Setting the volume per atom of KLaTi2O6 (I-42m) by adjustment of the biaxial strain in the (001) plane

Calculations with the unnamed plane-wave code, using PBEsol, are employed to determine the biaxial strain in the (001) plane at which the volume per atom of KLaTi2O6 (I-42m) equals 12.172 Å³ to within 0.030 Å³. Calculations are, however, available only at -1.5, 0, +1.5 and +3 %, so the answer must be drawn from these settings alone.

A first calculation at 0 % produces 11.703 Å³.
It is known that stretching a crystal usually gives it more volume. As the result obtained so far is too low, the search moves accordingly to +1.5 %, where the value is 11.929 Å³.
Taking the last two results to lie on a straight line gives an estimate of about +3.1 %, and the run is made at the nearest available setting, +3 %. It gives 12.170 Å³.
The target of 12.172 Å³ is thereby met to within the tolerance, and the search stops here.